The aim is to identify the biaxial strain in the (0001) plane for which the density of In2SeS (R3m) equals 5.146 g/cm³ to within 0.006 g/cm³. This is addressed by calculations with GPAW at the PBE+D3(BJ) level. The set of settings for which runs are possible is limited to 0, +0.75, +1.5 and +2.25 %.

The initial run is performed at +0.75 % and gives 5.099 g/cm³.

Because stretching a crystal usually lowers its density, and the current value is too low, the search was moved to 0 %. There, 5.144 g/cm³ was obtained.

This result meets the target within the tolerance. The search was accordingly concluded, two runs having been made in all.